Which of 10 crystals of two elements has a Debye temperature of 258.6 K, give or take 6.0 K? To answer this, we calculate the Debye temperature of one candidate after another, using EAM in LAMMPS 22 Jul 2025. Earlier calculations already give the mean nearest-neighbour distance for each candidate, as listed in the following table.

```
candidate,structure,mean nearest-neighbour distance (Å)
TaW,Cmmm,2.790
Ni5Cu,Cm,2.483
Al5Cu,Pmmm,2.751
AlAg,P-6m2,2.856
Pd5Mo,P-62m,2.773
Co3Ag,Cu3Au type,2.632
TiTa7,P2/m,2.844
CoCu3,P-6m2,2.534
Ni3Pd5,Cmm2,2.621
WMo,P4/mmm,2.736
```

Earlier results for crystals of two elements show that those with a larger mean nearest-neighbour distance mostly have a lower Debye temperature, and we use this to guide the choice of candidates.

The calculation for Co3Ag, our first candidate, yields 343.3 K. Too high. A crystal with a larger mean nearest-neighbour distance should bring us closer, so we try TaW with 2.790 Å, which gives 313.2 K. The result lies above the target. Following the rule of thumb, we pick a crystal whose mean nearest-neighbour distance is larger, namely AlAg (2.856 Å), and obtain 263.4 K. With this result the search is over, because this crystal is the one being sought.